Share of Zn replaced by Pd needed for the target lattice parameter a of ZnCu (R-3m)

Goal: the share of Zn replaced by Pd at which the lattice parameter a of ZnCu (R-3m) reaches 4.127 Å, within 0.004 Å. Calculations with PBEsol in VASP answer this. Runs are possible only at 0, 33.3, 66.7 and 100 %.

The first run, at 100 %, gives 4.190 Å. Result of the first run: too high, at the end of the range of settings. The search therefore continues on the one remaining side, with 33.3 %, which gives 4.129 Å. This is within tolerance of the target, so the search ends.